# LiVMnO4 (Cmcm): gap between filled and empty levels as a function of share of O replaced by N

Which share of O replaced by N gives LiVMnO4 (Cmcm) a gap between filled and empty levels of 2.2 eV? The tolerance is 0.1 eV. Runs with PBE+U in SIESTA 5.4.2 settle this. Relaxation of the structures was done separately, with r2SCAN. Each run must use one of the settings 0, 4.17, 6.25 and 12.5 %.

Run one is at 12.5 %. It gives 0.0 eV.

The first setting tried was the outermost one available. The value it produced was too low. Only one direction is left open. The next run uses 4.17 % and returns 0.6 eV.

The last step went the right way but not far enough. The next run is further on, at 0 %. It gives 2.1 eV.

This is close enough to the target. No further runs are needed.